We look for the pressure that brings the lattice parameter a of Sb (Pm-3m) to 3.055 Å (tolerance 0.002 Å), calculating with PET-OMat-S in UPET. Calculations can be done at 0, 1, 2 and 3 GPa and at no other setting.

At 1 GPa, the result is 3.074 Å. So far the result is too high. We know that pressure usually shortens the lattice parameters. That points to 2 GPa, which gives 3.064 Å. Going by a straight line through the last two results, the target should be near 2.9 GPa. At 3 GPa, the nearest setting, we get 3.055 Å. That is within the tolerance, so the search stops here.